For AlP (zinc blende), the biaxial strain in the (001) plane is sought at which the density equals 2.297 g/cm³ within 0.005 g/cm³. All runs use PBEsol in SIESTA 5.4.2. The data cover the settings -2, -1, 0, +1 and +2 % and no others.

The search begins at -1 %, with a result of 2.346 g/cm³. At this point the value is too high. From physics, stretching a crystal usually lowers its density, so 0 % comes next, with a result of 2.322 g/cm³.

The last two runs, joined by a straight line, point to roughly +1.0 %. +1 % is the closest setting available and yields 2.300 g/cm³. That result meets the target of 2.297 g/cm³ within the tolerance, so no further runs are needed.